Finding a crystal with a target volume per atom among crystals that contain copper

This search targets a volume per atom of 11.6 Å³ (within 0.5 Å³) among 12 crystals that contain copper. I calculate candidates one by one with r2SCAN+D3(BJ) in the unnamed plane-wave code. For guidance, the table below gives the known mean atomic mass of each candidate.

```
candidate            mean atomic mass (u)
TaCu3Se4 (P-43m)                    85.93
Al2Cu (I4/mcm)                      39.17
GaInCuO4 (R3m)                      44.58
GaCuSe2 (I-42d)                     72.80
CaCuAuSn2 (P2/c)                   107.60
CaCdCu2Sn4O8 (I4mm)                 55.15
CuH12C4I2N20 (P4nc)                 16.86
Nb2CuRu (Cmmm)                      87.61
AlGaCu2Te4 (I-4)                    91.77
CuSn4 (Ccce)                       107.68
AlInCu2O4 (P-3m1)                   41.61
CuCSN (P6_3mc)                      30.41
```

In earlier results for crystals that contain copper, candidates with a higher mean atomic mass mostly showed a larger volume per atom. I choose the next candidate accordingly. I begin with CaCdCu2Sn4O8 and find a volume per atom of 14.5 Å³. With the result above the target, I move to AlInCu2O4, whose mean atomic mass of 41.61 u is lower. The calculation gives 11.6 Å³. The value agrees with 11.6 Å³ within the tolerance, so this crystal is the answer to the search.